# Finding the shear strain between [100] and [010] at which MnCrCdO4 (C2/c) reaches a target minimum direct gap

For MnCrCdO4 (C2/c), the shear strain between [100] and [010] is sought at which the minimum direct gap comes to 0.588 eV, with a tolerance of 0.007 eV. Each run is a PBEsol calculation in GPAW. Calculations are available only at 0, +1.8, +3.6 and +5.4 %.

The search starts at +3.6 %, where the result is 0.541 eV. The value falls short of the target, but one run alone does not reveal the direction to go. A second run at +5.4 % gives 0.488 eV. A linear estimate from the last two runs places the target near +2.0 %. The closest setting that can be used is +1.8 %, and it yields 0.588 eV. With this result inside the tolerance, the search is complete.